The question addressed here is what strain along [111] under uniaxial stress gives CdS (zinc blende) a volume per atom of 24.194 Å³, to within 0.010 Å³. Each step is a calculation with LDA, carried out in VASP 6.6.1. The available settings are limited to 0, +0.8, +1.6 and +2.4 %.

At 0 %, the starting point, the result is 24.056 Å³.
The current value is too low, and stretching a crystal usually gives it more volume. The search therefore continued with +0.8 %, which produced 24.124 Å³.
A straight line through the last two runs reaches the target at about +1.62 %. The nearest available setting is +1.6 %, which gives 24.189 Å³.
As this is close enough to the target of 24.194 Å³, no further runs were needed.